We are given 10 crystals that contain selenium and wish to find one whose volume per atom lies within 0.3 Å³ of 22.8 Å³. The volume per atom is computed for a single candidate at a time, with WC in GPAW.

For every candidate the mean atomic mass is known beforehand, as listed here.

```
candidate,structure,mean atomic mass (u)
LiInSe2,P-4m2,69.9
ZnCdHgSe3,Imm2,102.5
SrAg2Se2,P-3m1,92.3
Li2AgPSe4,I-42m,58.6
KPH2SeO3,Cm,24.9
CdPbSe2,P-4m2,119.4
Zn2SeS,Pmc2_1,60.4
Sc2GeTe2Se2,I-4m2,82.2
CdSe,wurtzite,95.7
Sn2SeS,P4/mmm,87.1
```

In earlier results for crystals that contain selenium, those with a higher mean atomic mass have mostly had a larger volume per atom, so we choose candidates with this in mind.

The first candidate is CdPbSe2, whose volume per atom comes out at 33.1 Å³.

Since the value is too high, we choose Li2AgPSe4, with a lower mean atomic mass of 58.6 u, and obtain 22.8 Å³.

This is the crystal that meets the target of 22.8 Å³, and we stop after two runs.